For Ga2In6Te7S (Amm2), we search for the strain along [100] under uniaxial stress at which the volume per atom equals 32.02 Å³ within 0.03 Å³. All runs use PET-OMat-S in UPET. The set of possible settings consists of -2, -1, 0, +1 and +2 % and nothing in between.

The search begins at +1 %, which gives 31.90 Å³. We know that stretching a crystal usually gives it more volume. With the current value too low, this points to +2 %, which yields 32.03 Å³. That is close enough to the target 32.02 Å³, and the search ends. It takes two runs in total. An interpolation between the runs gives about +1.92 % for exactly 32.02 Å³.